**Selecting one of the crystals that contain scandium by its effective hole mass**

Calculations with PBEsol in CP2K were made one candidate at a time to find which of 10 crystals that contain scandium had an effective hole mass of 1.52 mₑ, with a tolerance of 0.06 mₑ. The calculations started from structures that had already been relaxed with PBE.

Values of the band gap, known for each candidate from earlier work, are given in the table below.

| candidate | band gap (eV) |
|---|---|
| Y2Sc3AlN6 (C2) | 0.42 |
| ScAl2InN4 (Aem2) | 2.17 |
| YSc2GaN4 (R3m) | 0.47 |
| Y2ScAlN4 (P-42m) | 0.77 |
| ScInSi2O7 (C2) | 3.31 |
| ScNbO4 (Cmmm) | 2.02 |
| ScAlB2N4 (P-42m) | 2.01 |
| Y4Sc2AlInN8 (Pm) | 0.54 |
| LaScO3 (P3m1) | 3.43 |
| YSc2InN4 (R3m) | 0.69 |

Earlier results for crystals that contain scandium had shown that those with a larger band gap mostly had a larger effective hole mass, and this guided the choice.

1. The first crystal calculated was LaScO3. Its effective hole mass came out at 1.76 mₑ.
2. The value lay above the target. The next candidate therefore had a smaller band gap: ScInSi2O7, with 3.31 eV, which gave 2.39 mₑ.
3. Against expectation, the result for ScInSi2O7 lay further from the target, showing that the band gap was not all that counted. Further candidates followed. Since the result was too high, the search moved to ScNbO4, a crystal with a smaller band gap of 2.02 eV. Its value was 2.06 mₑ.
4. As the value was above the target, Y2ScAlN4 was calculated next, having a smaller band gap, 0.77 eV. It gave 1.24 mₑ.
5. The result fell short of the target, and a candidate with a larger band gap was chosen, ScAlB2N4 at 2.01 eV. This gave 1.49 mₑ.

This crystal matched the target, and the search was complete after five runs.